The question is at which strain along [0001] under uniaxial stress the Fermi velocity of TiMoC (P3m1) reaches 1.988 ×10⁵ m/s, within 0.007 ×10⁵ m/s. We answer it with PBEsol calculations in FLEUR MaX-R8.1. Only -0.5, 0, +0.5 and +1 % are possible settings for a run here.

The first run, at 0 %, gives 2.076 ×10⁵ m/s. That is too high. One run does not tell us which way to go, so we try +1 % next and get 1.990 ×10⁵ m/s. This is close enough to 1.988 ×10⁵ m/s, within the tolerance. The search ends after two runs.